The task: find, among 15 crystals that contain carbon, one with a mean nearest-neighbour distance of 1.9324 Å, to within 0.0300 Å. Each candidate is calculated separately with r2SCAN in VASP 6.6.1. The table below gives the mean atomic mass of all candidates. These values are known beforehand.

```json
[
  {"candidate": "V2Ge2SnC", "structure": "I-4m2", "mean atomic mass (u)": 63.0},
  {"candidate": "Ta2CS", "structure": "P6_3/mmc", "mean atomic mass (u)": 101.5},
  {"candidate": "Si2PbC3", "structure": "P6_3mc", "mean atomic mass (u)": 49.9},
  {"candidate": "Si8Pb5C", "structure": "R3m", "mean atomic mass (u)": 90.9},
  {"candidate": "ZrNbC2", "structure": "Pmmn", "mean atomic mass (u)": 52.0},
  {"candidate": "Hf4NbC3N2", "structure": "Imm2", "mean atomic mass (u)": 87.1},
  {"candidate": "ZrTi5C2N2", "structure": "C2", "mean atomic mass (u)": 38.3},
  {"candidate": "Zr4Al3C6", "structure": "P6_3/mmc", "mean atomic mass (u)": 39.8},
  {"candidate": "ZrNb3C2N2", "structure": "P-3m1", "mean atomic mass (u)": 52.7},
  {"candidate": "SiGe2C3", "structure": "P3m1", "mean atomic mass (u)": 34.9},
  {"candidate": "Hf6CN5", "structure": "P-3m1", "mean atomic mass (u)": 96.1},
  {"candidate": "VMoC", "structure": "P3m1", "mean atomic mass (u)": 53.0},
  {"candidate": "GeSnC14", "structure": "P-4m2", "mean atomic mass (u)": 22.5},
  {"candidate": "Sr3Hf3In2C2", "structure": "P-4m2", "mean atomic mass (u)": 105.2},
  {"candidate": "Si8Ge3C5", "structure": "Cm", "mean atomic mass (u)": 31.4}
]
```

Earlier results for crystals that contain carbon give a useful rule. A higher mean atomic mass mostly comes with a larger mean nearest-neighbour distance. So the mean atomic mass guides the choice.

We start with Hf4NbC3N2. The result is 2.2503 Å. This is too high. So the next crystal should have a lower mean atomic mass. We take Si2PbC3, with mean atomic mass 49.9 u. It gives 1.9254 Å. So Si2PbC3 is the answer. Its value of 1.9254 Å meets the target of 1.9324 Å.